Which of 12 crystals of space group I-4 has a band gap of 1.4 eV, within 0.1 eV? Candidates are calculated one by one, using r2SCAN+D3(BJ)-ATM in the unnamed plane-wave code.

The following table gives the known mean atomic mass for every candidate.

| candidate | mean atomic mass (u) |
|---|---|
| BaLiAgGeSe4 | 80.08 |
| LuYV2O8 | 41.15 |
| In5As4P | 90.48 |
| Ga4SbAsP2 | 67.19 |
| AlGaAg2S4 | 55.09 |
| Mg2SiGeP4 | 34.15 |
| MgAg2GeSe4 | 78.57 |
| MgCdSn2P4 | 62.25 |
| MgCdSi2P4 | 39.60 |
| Al2GaInN4 | 36.82 |
| YV2AlO8 | 28.81 |
| CaCdSn2P4 | 64.23 |

Earlier results for crystals of space group I-4 show that those with a higher mean atomic mass mostly have a smaller band gap. This guides the choice of candidates.

1. Starting with AlGaAg2S4, the band gap comes out at 2.1 eV.
2. Being too high, this points towards a higher mean atomic mass. The candidate MgAg2GeSe4, with a mean atomic mass of 78.57 u, gives 1.0 eV.
3. The last two results, joined by a straight line, point to a mean atomic mass of about 70.03 u. Ga4SbAsP2, with 67.19 u, is the closest remaining candidate and gives 1.2 eV.
4. From the last two results, a linear estimate puts the target at a mean atomic mass of roughly 55.81 u. Among those left, MgCdSn2P4 is nearest with 62.25 u. It yielded 1.4 eV.

This crystal meets the requirement, and no further candidates need checking.